To identify which of 15 crystals that contain tin has a maximum zone-centre phonon frequency without LO shift of 909.02 cm⁻¹ within 30.00 cm⁻¹, we compute the maximum zone-centre phonon frequency without LO shift of individual candidates sequentially with SevenNet-l3i5+D3(BJ) in SevenNet 0.13.0.

The following table gives the volume per atom of the candidates, taken from previous calculations.

| candidate | structure | volume per atom (Å³) |
|---|---|---|
| Si4SnC5 | R3m | 11.38 |
| Ba7CaSn8O24 | Pm-3m | 14.27 |
| HfSnSe3S | P3m1 | 24.55 |
| Cd3Sn3Se5S | P3m1 | 31.81 |
| SiGeSn2O8 | Cmmm | 10.47 |
| HfSiSn2O8 | Cmm2 | 11.23 |
| CdSnO3 | R32 | 13.27 |
| TiSnSe3S | P3m1 | 22.55 |
| ZnAg2SnS4 | I-42m | 22.65 |
| ZnSnO2 | I4mm | 16.37 |
| Si2GeSnO8 | Pm | 9.33 |
| CeCuSnH | P-3m1 | 17.34 |
| ZnSnO2 | P2_1/m | 14.67 |
| Ba2ZrSnO6 | P4/mmm | 14.79 |
| SnPbBr6 | P312 | 34.71 |

The choice of the next candidate is informed by earlier results for crystals that contain tin, in which the maximum zone-centre phonon frequency without LO shift tends to be lower where the volume per atom is larger.

1. The initial candidate, HfSiSn2O8, returns a maximum zone-centre phonon frequency without LO shift of 797.66 cm⁻¹.
2. The value lies below the target. The next candidate, Si2GeSnO8, has a smaller volume per atom of 9.33 Å³ and gives 895.34 cm⁻¹.

With this result, the desired crystal has been found after two runs in total.